**Finding the pressure at which LaP (rock salt) reaches a set volume per atom**

The volume per atom of LaP (rock salt) should reach 25.480 Å³ within 0.100 Å³. The pressure is varied to find the point. Method: PBEsol, program: the unnamed code. The available settings are 0, 2, 4 and 8 GPa. No others can be run.

Starting point: 0 GPa. Result: 26.709 Å³. The result is too high. From physics, pressure lowers the volume per atom. That points to 2 GPa as the next setting. 2 GPa gives 26.066 Å³.

By a straight line through the last two results, the target lies near 3.8 GPa. 4 GPa is the closest setting available. It yields 25.487 Å³. Target met: 4 GPa gives 25.487 Å³. Runs made: three runs.